The share of Ga replaced by In at which the maximum zone-centre vibration frequency of GaAlP2 (P3m1) attains 410.8 cm⁻¹, to within 1.0 cm⁻¹, is to be determined. For this purpose, calculations are carried out with PBE using VASP. The settings open to calculation are restricted to 0, 33.3, 66.7 and 100 %.

At 100 %, the first run yields 400.8 cm⁻¹. The first run was made at the outermost setting available, and the value it gave lies below the target. Only settings on one side therefore remain, and the next run is made at 33.3 %, which gives 411.1 cm⁻¹. This value lies within the tolerance of the target, so the search is concluded after two runs. If the runs are interpolated, exactly 410.8 cm⁻¹ corresponds to about 35.2 %.